Target: a volume per atom of 13.66 Å³ (tolerance 0.30 Å³) for MnF2 (CdI2 type), adjusted through the pressure. Method: PBEsol, the unnamed code. Within this data set, the setting takes the values -1, 0, 3, 7, 15, 30, 50, 75 and 100 GPa only.

The search starts at 100 GPa, with a result of 7.03 Å³. The result is too low. The side of the next step is fixed by the fact that pressure lowers the volume per atom, and the run at 15 GPa gave 10.58 Å³. Moving on in the same direction to 7 GPa gives 11.20 Å³. A linear estimate based on the last two runs gives about -24.7 GPa. Of the available settings, -1 GPa is closest. It yields 13.72 Å³. This is within the tolerance, and the search ends after four runs.